Our task is to find a crystal. It should have a bulk modulus of 33.31 GPa, within 7.00 GPa. The candidates are 12 crystals of space group Cm, and we calculate them one by one with MACE-MPA-0 in MACE. Here is a table of the volume per atom for all candidates. The values come from earlier calculations.

| candidate | volume per atom (Å³) |
|---|---|
| Zn6Al3GaO12 | 11.09 |
| Si5Ge2C3 | 13.90 |
| Sn4Se3S5 | 25.33 |
| CaMgMn3O8 | 11.37 |
| Zr2Nb3Si2N3 | 13.71 |
| MgCdSn2O6 | 13.51 |
| TaNb2AsP2 | 16.17 |
| Zr2Hf2SeS7 | 24.15 |
| In2Ni3Sb2 | 18.40 |
| Al3In2SbAs4 | 26.62 |
| Ta3V3B8 | 9.57 |
| Zn3HgSe2S2 | 23.51 |

Earlier results for crystals of space group Cm show a trend. Those with a larger volume per atom mostly have a lower bulk modulus. We use this to guide our choice.

First we calculate In2Ni3Sb2. The result is 87.56 GPa. The target is lower than this. We move to a crystal with a larger volume per atom. That is Zn3HgSe2S2, at 23.51 Å³. The result is 55.76 GPa. This result is too high. So we pick a crystal with a larger volume per atom. We choose Sn4Se3S5, whose volume per atom is 25.33 Å³. It gives 34.52 GPa. This crystal is the one we wanted. The search ends after three runs.